Using r2SCAN in the unnamed code, I looked for the biaxial strain in the (0001) plane at which the density of Li3N (P6/mmm) equals 1.358 g/cm³ to within 0.005 g/cm³. Only the following settings could be computed: -2, -1, 0, +1 and +2 %.

I started at +1 % and got 1.304 g/cm³. So far the value was too low. It is well established that stretching a crystal usually lowers its density, so the next setting to try was 0 %, and it gave 1.329 g/cm³. Fitting a straight line to the last two runs points to about −1.2 %. The nearest setting, −1 %, gives 1.355 g/cm³. This is within the tolerance, so the search is over.